Setting the Drude plasma energy of Zr (hcp) by adjusting the biaxial strain in the (0001) plane

At what biaxial strain in the (0001) plane does Zr (hcp) reach a Drude plasma energy of 4.093 eV, to within 0.004 eV? Calculations with PBEsol in the unnamed code answer this. The runs are restricted to -1, 0, +1 and +2 %. No other settings can be used.

The search begins with a run at -1 %, giving 4.179 eV.

The first setting tried sits at the edge of the range, and the result was too high. Only settings on one side are left to try. 0 % comes next and yields 4.134 eV.

The linear estimate based on the last two results is about +0.9 %, so the next run is at +1 %, the nearest available setting. It gives 4.103 eV.

That was a move in the right direction, though not far enough, so we go on to +2 %, which gives 4.093 eV.

That is close enough to the target of 4.093 eV, and the search stops after four runs.